**Tuning the mean nearest-neighbour distance of GeSnN2 (Ima2) through the biaxial strain in the (001) plane**

The target for GeSnN2 (Ima2) is a mean nearest-neighbour distance of 1.946 Å, within 0.001 Å. The setting to find is the biaxial strain in the (001) plane, and r2SCAN calculations in VASP 6.6.1 are used for it. The choice is limited to -2.25, -1.5, -0.75 and 0 %. Settings in between can't be run.

Run one is at 0 % and yields 1.954 Å.
The value so far is too high. Since stretching a crystal usually moves its atoms apart, the next setting to try is -0.75 %. It gives 1.951 Å.
A linear estimate from the last two points puts the target near -2.00 %. We run the closest available setting, -2.25 %, and get 1.946 Å.
Good enough. The search is finished.